## Finding the biaxial strain in the (0001) plane that gives Al2AsP (P3m1) a target mean nearest-neighbour distance

We want to find the biaxial strain in the (0001) plane at which Al2AsP (P3m1) has a mean nearest-neighbour distance of 2.392 Å, give or take 0.001 Å. The runs use MACE-MPA-0+D3(BJ) in MACE. The set of settings that can be run is fixed to -0.75, 0, +0.75 and +1.5 %.

We start at 0 % and get 2.386 Å.

The current result is too low. It is known that stretching a crystal usually moves its atoms apart, so the search continues with +0.75 %. This gives 2.392 Å.

Since the value is within the tolerance, the workflow stops at this point.